The candidates are 9 crystals that contain niobium. The goal is a density of 9.50 g/cm³, within 0.30 g/cm³. We calculate the density of one candidate after another, with PBEsol in VASP 6.6.1. The candidates and their known mean atomic mass are listed here.

| candidate | structure | mean atomic mass (u) |
|---|---|---|
| TiNbN2 | P-3m1 | 42 |
| Ta3NbS10 | Cm | 68 |
| Nb3W3C5 | Cm | 81 |
| NbZn2Fe | P4/mmm | 70 |
| TiNbAl4 | Amm2 | 41 |
| TaNbW2C3 | R3m | 97 |
| BaSrNbAlO6 | F-43m | 44 |
| ScNbSi2O8 | I-4m2 | 27 |
| Ti2NbCo9 | Cmmm | 60 |

Among crystals that contain niobium, earlier results link mean atomic mass and density. A higher mean atomic mass mostly means a higher density. We pick candidates on that basis.

We begin with TaNbW2C3 and get 13.87 g/cm³. This is too high, so we need a lower mean atomic mass. Ta3NbS10 has 68 u. Its result is 4.75 g/cm³. The last two results give a straight line. The target lies at a mean atomic mass of about 83 u. Of the candidates left, Nb3W3C5 is closest (81 u). It gives 11.74 g/cm³. A linear estimate from the last two results gives a mean atomic mass of about 77 u. The closest remaining candidate is NbZn2Fe (70 u). Its result is 8.34 g/cm³. Result: no crystal found. The runs so far and the search rule place the mean atomic mass between 70 u and 81 u. No untried candidate lies in that range. The closest value came from NbZn2Fe, with 8.34 g/cm³.